Identifying a crystal with a prescribed electron affinity among films that contain tellurium

We searched among 16 films that contain tellurium for one with an electron affinity of 4.298 eV, within 0.050 eV, calculating the electron affinity with PBE in SIESTA 5.4.2 for one candidate at a time. Prior to these calculations, the crystal structures were relaxed with PBEsol.

The candidates and their band gap, taken from earlier calculations, are summarised in the following table.

| candidate | crystal structure | film | band gap (eV) |
|---|---|---|---|
| IrSbTe(100) | Pca2_1 | 12.8 Å | 0.20 |
| Pb3TeSe2(010) | P2_1/m | 4.4 Å | 1.47 |
| CdHg2Te3(11-20) | P3m1 | 6.9 Å | 1.30 |
| NbBiTe4(100) | Pmn2_1 | 7.6 Å | 0.34 |
| Zn5TeSe2S2(11-20) | R3m | 6.0 Å | 2.42 |
| Cd5Te4Se(010) | R3m | 9.1 Å | 1.63 |
| Cd5TeSe2S2(100) | I-4m2 | 4.3 Å | 1.85 |
| Pb3Te2Se(001) | Immm | 20.1 Å | 0.16 |
| CdSiTeC(11-20) | P3m1 | 7.7 Å | 0.46 |
| GeSb2Te2Se2(0001) | R-3m | 13.0 Å | 0.49 |
| Pb5Te4Se(11-20) | R-3m | 4.5 Å | 1.23 |
| MgHg4Te5(100) | I-4m2 | 9.2 Å | 1.14 |
| Na2Li2TeSe(11-20) | R3m | 11.8 Å | 2.40 |
| Zn5TeSe3S(010) | Imm2 | 6.0 Å | 1.78 |
| BaHfTe3(100) | Pnma | 12.0 Å | 0.59 |
| Sc2Tl5Bi3Te10(11-20) | – | 11 Å, Sc at the surface | 0.48 |

For films that contain tellurium, a larger band gap has mostly been found alongside a smaller electron affinity in earlier results, which informed the order in which candidates were examined. The search started with Sc2Tl5Bi3Te10(11-20), whose electron affinity comes out as 3.944 eV. As the value lies below the target, the search continued with Pb3Te2Se(001), which has a smaller band gap of 0.16 eV and gives 4.263 eV. With agreement within the tolerance, this crystal is the one sought, found after two runs.